## Finding a target ionisation energy in films with (001) faces that contain tellurium

Goal: among 12 films with (001) faces that contain tellurium, find one whose ionisation energy is 4.104 eV within 0.050 eV. Calculations use PBEsol in GPAW, one crystal at a time. Earlier calculations give the mean nearest-neighbour distance of each candidate. They are listed below.

| candidate | crystal structure | film | mean nearest-neighbour distance (Å) |
|---|---|---|---|
| PdPtTe4(001) | P2_1/c | 6.6 Å | 2.67 |
| HfTiTeO3(001) | – | 7 Å, Te at the surface | 2.08 |
| TaAlTeO3(001) | – | 10 Å, Te at the surface | 2.02 |
| KNaTe(001) | Pnma | 9.2 Å | 3.14 |
| CaTe(001) | rock salt | 9.4 Å | 3.11 |
| RbHfAgTe3(001) | P2_1/m | 10.0 Å | 2.91 |
| Te11Se(001) | C2 | 5.9 Å | 2.92 |
| SnTe(001) | rock salt | 9.4 Å | 3.04 |
| PbTe(001) | rock salt | 6.4 Å | 2.99 |
| Os3Te2Se4(001) | – | 9 Å, Te at the surface | 2.42 |
| GeTe(001) | rock salt | 6.4 Å | 2.67 |
| TeO2(001) | P4_32_12 | 7.4 Å | 1.89 |

Among films with (001) faces that contain tellurium, mean nearest-neighbour distance and ionisation energy mostly move in opposite directions: a larger mean nearest-neighbour distance tends to mean a lower ionisation energy. This guides our choice. For PdPtTe4(001), the first candidate, the ionisation energy is 4.854 eV. The value is above the target. We move to a larger mean nearest-neighbour distance and try KNaTe(001) (3.14 Å), which gives 3.490 eV. The linear estimate is a mean nearest-neighbour distance of about 2.93 Å. The closest remaining candidate is Te11Se(001), at 2.92 Å, which gives 5.335 eV. A line through the last two points suggests a mean nearest-neighbour distance of roughly 3.07 Å. Among those left, SnTe(001) is closest at 3.04 Å and gives 4.121 eV. That matches 4.104 eV. The search ends after four runs.